Locating the share of Sc replaced by In at which CuScO2 (R-3m) attains a given density

To establish the share of Sc replaced by In that gives CuScO2 (R-3m) a density of 5.915 g/cm³ (tolerance 0.090 g/cm³), a series of LDA calculations was performed with CP2K 2026.2. Runs are available at 0, 33.3, 66.7 and 100 % and at no other settings.

An initial calculation at 0 % returned 4.773 g/cm³. An extreme setting was used for the first run, and its value fell short of the target. The remaining candidates therefore all lay to one side of it. Moving to 66.7 % gave 5.935 g/cm³. With this value inside the tolerance, the search was concluded. An interpolation between the runs indicates that 5.915 g/cm³ itself would be obtained at roughly 65.6 %.